Crystals that contain potassium with a desired mean nearest-neighbour distance

This search identifies, among 10 crystals that contain potassium, a crystal whose mean nearest-neighbour distance equals 2.88 Å within 0.05 Å, calculating one candidate at a time (r2SCAN, VASP 6.6.1).

Each candidate's mean atomic mass is available beforehand:

\begin{tabular}{lrr}
\hline
candidate & structure & mean atomic mass (u) \\
\hline
KLiNb2O6 & C2 & 32.8 \\
KLaAs & Imm2 & 84.3 \\
KScRu2O6 & P4/mmm & 38.2 \\
KNbO3 & R3m & 36.0 \\
KNaI2 & R-3m & 79.0 \\
K4ZnAs2 & C222\_1 & 53.1 \\
K2CdCl4 & I4/mmm & 47.5 \\
K2AgP & Cmcm & 54.3 \\
KSn2 & cubic Laves & 92.2 \\
K2PbP3 & R-3m & 63.1 \\
\hline
\end{tabular}

Among crystals that contain potassium, a higher mean atomic mass has mostly gone with a larger mean nearest-neighbour distance in earlier results, and this guides the search.

The calculation begins with KSn2 and yields 3.39 Å. The value is too high. KNaI2, with a lower mean atomic mass (79.0 u), gives 3.33 Å. The result exceeds the target. Next is K2PbP3, with a lower mean atomic mass of 63.1 u, which yields 3.08 Å. From a straight line through the last two points, the target lies at a mean atomic mass near 50.4 u. We calculate K4ZnAs2 (53.1 u) and obtain 2.92 Å. The search stops here: this is the crystal sought.